Calculations with PBEsol in VASP are used to determine the share of Cl replaced by Br at which RbCl (rock salt) reaches an entropy at 298 K of 51.2 J/(K·mol of atoms), allowing a deviation of 0.3 J/(K·mol of atoms). Calculations are available only at 0, 25, 50, 75 and 100 %, so the answer can be given only in terms of these settings.

At 100 %, the initial run produces 54.1 J/(K·mol of atoms).

With the first run at one end of the range producing a value that was too high, only settings lying on one side were left to examine. Of these, 75 % came next, and the result was 52.8 J/(K·mol of atoms).

A linear estimate based on the last two runs puts the target near 44 %. Since the closest setting available is 50 %, the run is made there, with a result of 51.3 J/(K·mol of atoms).

No further calculation is required, as this result already lies within the tolerance.

The complete sequence of runs set out above is given in the table below, from the first calculation to the last.

| share replaced (%) | entropy at 298 K (J/(K·mol of atoms)) |
|---|---|
| 100 | 54.1 |
| 75 | 52.8 |
| 50 | 51.3 |